# Locating a desired band gap among crystals that contain oxygen

Here the aim was a band gap of 1.1 eV, within 0.2 eV, among 11 crystals that contain oxygen. Each candidate was calculated in turn at the PBE+D3 level in GPAW 26.7.0. Structural relaxation had been carried out beforehand with PBE.

Known values of the mean atomic mass for all candidates are given in the following table.

```json
[
  {"candidate": "In2CdSnO6", "structure": "P-6m2", "mean atomic mass (u)": 56},
  {"candidate": "SiGeO4", "structure": "P2_1/c", "mean atomic mass (u)": 27},
  {"candidate": "Ag3NO4", "structure": "P-43n", "mean atomic mass (u)": 50},
  {"candidate": "ZnSn2O5", "structure": "Cmcm", "mean atomic mass (u)": 48},
  {"candidate": "MgO", "structure": "rock salt", "mean atomic mass (u)": 20},
  {"candidate": "Na4B2O5", "structure": "C2/c", "mean atomic mass (u)": 18},
  {"candidate": "SiGe2SnO8", "structure": "P-1", "mean atomic mass (u)": 35},
  {"candidate": "SiO2", "structure": "Pbcn", "mean atomic mass (u)": 20},
  {"candidate": "BeO", "structure": "rock salt", "mean atomic mass (u)": 13},
  {"candidate": "ZnO", "structure": "wurtzite", "mean atomic mass (u)": 41},
  {"candidate": "LuGaO3", "structure": "R32", "mean atomic mass (u)": 59}
]
```

In earlier results for crystals that contain oxygen, those with a higher mean atomic mass were mostly found to have a smaller band gap, and the candidates were selected accordingly.

1. With BeO as the first candidate, the band gap is 8.1 eV.
2. Next, In2CdSnO6 was chosen for its higher mean atomic mass of 56 u, since the previous value was too high. It yields 0.0 eV.
3. From the last two results, a straight line meets the target at a mean atomic mass of roughly 50 u. Among those left, Ag3NO4 is nearest with 50 u, and its result is 0.0 eV.
4. Next, ZnO was chosen for its lower mean atomic mass of 41 u, since the previous value was too low. It yields 0.7 eV.
5. Following the linear estimate of about 36 u for the mean atomic mass, the next candidate was SiGe2SnO8 (35 u), which yields 1.2 eV.

This crystal is therefore the one sought, and the search ended after five runs.